We look among 15 crystals that contain sodium for a longitudinal speed of sound of 4.4 km/s, within 0.1 km/s. The longitudinal speed of sound is computed for a single candidate at a time, using PET-MAD-S 1.6 in UPET. For each candidate, the table shows its known mean atomic mass.

```
candidate           mean atomic mass (u)
NaLiSn4As4 (P2/m)                  80.45
NaSn3 (Cu3Au type)                 94.78
NaLiGa2Te4 (I-4)                   84.97
NaAgIBr (R3m)                      84.42
Na2Ga3 (I4/mmm)                    51.03
NaBiTeSe (R3m)                    109.64
K2Na3Br5 (I4/mmm)                  54.67
NaLiCl2 (P4/mmm)                   25.21
Cs2NaLaCl6 (Fm-3m)                 64.04
Cs2NaScCl6 (Fm-3m)                 54.65
NaHgAsS3 (Cc)                      65.78
NaMgF3 (Pnma)                      20.86
Na9SbP2 (Immm)                     32.55
NaAsTeSe (R3m)                     76.12
NaInICl (P4/mmm)                   75.04
```

Earlier results give a useful hint, at least for crystals that contain sodium. The mean atomic masses and longitudinal speeds of sound mostly move in opposite directions. So a candidate with a higher mean atomic mass likely has a lower longitudinal speed of sound.

NaLiCl2 comes first. It gives 5.2 km/s.

To bring the value down, we need a higher mean atomic mass. Na2Ga3 has 51.03 u and gives 3.6 km/s.

Fitting a straight line to the last two results gives a mean atomic mass of about 38.12 u. So Na9SbP2 is next, at 32.55 u. Its result is 4.4 km/s.

So the search has found its crystal. It took three runs.